# Picking, from crystals that contain magnesium, a crystal with a chosen elastic constant C12

Suppose an elastic constant C12 of 136.02 GPa is required, within 4.00 GPa. Which of 14 crystals that contain magnesium provides it? We calculate candidates one at a time, using SevenNet with SevenNet-0+D3(BJ).

From earlier calculations we already have the volume per atom for every candidate:

```json
[
  {"candidate": "MgPbO2 (P4mm)", "volume per atom (Å³)": 16.97},
  {"candidate": "BaSr2MgGe2O8 (P-3m1)", "volume per atom (Å³)": 14.06},
  {"candidate": "Mg2ZnCdS4 (P3m1)", "volume per atom (Å³)": 22.26},
  {"candidate": "Mg2HfGeO6 (R3)", "volume per atom (Å³)": 10.66},
  {"candidate": "MgHgTe2 (P3m1)", "volume per atom (Å³)": 34.09},
  {"candidate": "Mg2GaAgSe4 (I-42m)", "volume per atom (Å³)": 25.35},
  {"candidate": "Mg2Zn3Cd2Se7 (R3m)", "volume per atom (Å³)": 25.26},
  {"candidate": "Mg2TiSiO6 (R3)", "volume per atom (Å³)": 9.54},
  {"candidate": "MgGeO3 (R32)", "volume per atom (Å³)": 9.75},
  {"candidate": "MgZnSi2O6 (R3)", "volume per atom (Å³)": 8.97},
  {"candidate": "MgO (zinc blende)", "volume per atom (Å³)": 12.00},
  {"candidate": "MgZn6O7 (R3m)", "volume per atom (Å³)": 12.12},
  {"candidate": "Rb2BaMgP2O8 (P-3m1)", "volume per atom (Å³)": 14.05},
  {"candidate": "MgZnGa4O8 (F-43m)", "volume per atom (Å³)": 10.60}
]
```

For crystals that contain magnesium, a larger volume per atom mostly goes with a lower elastic constant C12, as earlier results show. We use this to choose. Starting with BaSr2MgGe2O8, the calculation gives an elastic constant C12 of 59.50 GPa. To bring the value up, the next candidate has a smaller volume per atom: MgZnSi2O6 (8.97 Å³). It returns 133.99 GPa. Since this crystal meets the target, the search is complete after two runs.